The question is this. At which thickness of a hydrogen-capped film with (11-20) faces does the band gap of Si3Sn (P3m1) reach 2.044 eV, within 0.080 eV? We answer it with calculations using PBE in SIESTA. The crystal structures were relaxed beforehand with r2SCAN, a different method from the one used for these values. Only a fixed set of settings can be run: 4, 6, 8 and 10 Å.

The first run, at 8 Å, gives 1.546 eV. Too low. Since one run gives no direction, the next run is at 10 Å, and it yields 1.168 eV. The last step went the wrong way. The next run is on the other side, at 6 Å, and gives 2.059 eV. This meets the target of 2.044 eV within the tolerance. The search took three runs.